Finding the biaxial strain in the (0001) plane that gives MgGaInO4 (R3m) the wanted mean nearest-neighbour distance

Using r2SCAN in VASP 6.6.1, we look for the biaxial strain in the (0001) plane at which the mean nearest-neighbour distance of MgGaInO4 (R3m) equals 1.9857 Å to within 0.0006 Å. Keep in mind that calculations are available only at -1.6, -0.8, 0, +0.8 and +1.6 %, so the answer has to be one of these settings.

We start at −0.8 % and obtain 1.9814 Å. So far the result is too low. Recall that stretching a crystal usually moves its atoms apart. Following that, we try +0.8 % next and obtain 1.9872 Å. The results at −0.8 % and +0.8 % lie on either side of the target. A run at 0 %, between the two, gives 1.9856 Å. The result lies within the tolerance, and we are done. The exact target of 1.9857 Å would lie at about +0.050 %, according to an interpolation between the runs.